Which of 15 crystals that contain molybdenum has a formation energy of -1.153 eV/atom, within 0.030 eV/atom? The formation energy was calculated with PBE+D3(BJ) in GPAW, one candidate at a time. The table lists the mean nearest-neighbour distance of the candidates, as obtained in earlier calculations.

```
candidate     structure  mean nearest-neighbour distance (Å)
MoSeS               R3m                                2.443
PtMo3S8           P-6m2                                2.411
WMo3S8             Cmcm                                2.400
TiMoTeS3           P3m1                                2.467
TiMoTe4          P2_1/m                                2.728
WMoS4              P2/m                                2.418
MoGeN2F4           Amm2                                1.771
Mo2Se3S           P-6m2                                2.495
W2Mo2Te3Se4S         Pm                                2.543
Mo4Se7S            P3m1                                2.506
Mo2TeS3            P3m1                                2.457
Nb2Mo2Se5S3        P3m1                                2.497
Mo2SeS3          Pmc2_1                                2.419
ReWMo2S8             Pm                                2.392
ReMo2SnS8          P3m1                                2.444
```

Within crystals that contain molybdenum, the mean nearest-neighbour distance and the formation energy have mostly risen together in earlier results: a larger mean nearest-neighbour distance, a higher formation energy. That helps decide where to look.

1. First in line is Mo4Se7S. Its formation energy is -0.722 eV/atom.
2. Above the target, so the search turns to a smaller mean nearest-neighbour distance. For ReWMo2S8, with a mean nearest-neighbour distance of 2.392 Å, the result is -0.850 eV/atom.
3. The result lies above the target. We therefore moved to a smaller mean nearest-neighbour distance and tried MoGeN2F4 (1.771 Å), which gives -1.440 eV/atom.

Result: none. Judging by the results so far and the search rule, the mean nearest-neighbour distance of the wanted crystal should be between 1.771 Å and 2.392 Å. No candidate left to try has a mean nearest-neighbour distance in that range. The best result, -1.440 eV/atom, belongs to MoGeN2F4.